Among 13 films with (100) faces, one is sought whose minimum direct gap is 4.37 eV within 0.20 eV. Calculations with PBE in Quantum ESPRESSO are run on one candidate after another.

Earlier calculations give the mean nearest-neighbour distance for each candidate:

| candidate | crystal structure | film | mean nearest-neighbour distance (Å) |
|---|---|---|---|
| Ga2InAsP2(100) | Imm2 | 6.1 Å | 2.4208 |
| LaCuSeO(100) | P4/nmm | 8.1 Å | 2.3481 |
| HfSiSe(100) | P4/nmm | 7.1 Å | 2.6087 |
| MgZnF4(100) | Cmmm | 13.4 Å | 1.9984 |
| Sr2TiSnO6(100) | I4/m | 11.3 Å | 2.0586 |
| Sr2ZrTiO6(100) | I4/m | 11.4 Å | 2.0583 |
| Rb2S3(100) | Cmc2_1 | 11.3 Å | 2.5749 |
| LaVO4(100) | I4_1/amd | 7.5 Å | 1.8360 |
| GeO2(100) | Pbcn | 4.4 Å | 1.7737 |
| SrCo2SeC(100) | I4mm | 3.6 Å | 2.1174 |
| KAlClF3(100) | – | 7 Å, Cl at the surface | 1.9638 |
| Li2CN2(100) | I4/mmm | 3.7 Å | 1.5365 |
| AlGa4P5(100) | Imm2 | 3.9 Å | 2.3038 |

The choice is guided by earlier results for films with (100) faces. There, crystals with a larger mean nearest-neighbour distance mostly had a smaller minimum direct gap. For Rb2S3(100), the first candidate, the calculation gives 1.37 eV. That is below the target. A crystal with a smaller mean nearest-neighbour distance should help, so KAlClF3(100) (1.9638 Å) is next, giving 5.11 eV. By a linear estimate, the target needs a mean nearest-neighbour distance of about 2.0847 Å. Among the remaining crystals, Sr2TiSnO6(100) is closest at 2.0586 Å. Its result is 2.70 eV. Drawing a straight line through the last two results, the target should lie near a mean nearest-neighbour distance of 1.9929 Å. The closest remaining candidate is MgZnF4(100) (1.9984 Å), which gave 4.45 eV. This is the one. No further candidates are needed.